## Target effective hole mass in crystals of space group Imm2

Which of 9 crystals of space group Imm2 has an effective hole mass of 0.19 mₑ, within 0.02 mₑ? We calculate the effective hole mass for one candidate at a time with SCAN in VASP 6.6.1.

Below is the band gap for each candidate. These values come from earlier calculations.

```
candidate   band gap (eV)
MgCd2Se3              1.6
MgCd2S3               2.2
YGa3InN5              1.2
AlIn4AsP4             1.1
AlIn2SbP2             0.6
Ga5SbAs2P2            0.7
MgCd2Te3              1.6
B5SbAs2P2             0.6
SiGe9                 0.4
```

Among crystals of space group Imm2, a larger band gap mostly goes with a larger effective hole mass. Earlier results show this, and the search uses it.

1. We start with MgCd2Se3. It gives 0.38 mₑ.
2. This is too high. So a crystal with a smaller band gap is next: AlIn4AsP4, with 1.1 eV. It gives 0.19 mₑ.

This crystal is the match. The search took two runs.